### Finding the biaxial strain in the (001) plane that gives Si2Ge4SnPb (I-4) a chosen strain normal to the plane

Using tblite with GFN1-xTB, we search for the biaxial strain in the (001) plane giving Si2Ge4SnPb (I-4) a strain normal to the plane of -1.5 %, within 0.2 %. The available settings are -2, -1, +1 and +2 %, and runs are limited to these.

We start at -1 % and obtain 1.1 %. The value so far is too high. Since a crystal that is stretched in a plane usually gets thinner across it, the next run uses +1 %, which gives -1.1 %. Going further in the same direction, +2 % returns -2.2 %. Since -1.5 % falls between the results for the neighbouring settings +1 % and +2 %, and neither is within the tolerance, the search stops here. The nearer result is that of +1 %, -1.1 %. A straight line between the two reaches the target at roughly +1.4 %.